### How the pressure sets the lattice parameter c of KAg2PS4 (I-42m)

Our aim is a lattice parameter c of 7.140 Å for KAg2PS4 (I-42m), within 0.030 Å, by choosing the pressure. We find the right setting through PBEsol+D3 calculations done with SIESTA 5.4.2. We are restricted here to a fixed set of settings, namely 0, 2, 4 and 6 GPa.

Our starting point is 4 GPa. There the result is 7.329 Å.

We know that pressure usually shortens the lattice parameters. With the current value too high, this points to 6 GPa as the next setting, and the run there gives 7.159 Å. That lies close enough to the target of 7.140 Å, and the search is complete after two runs.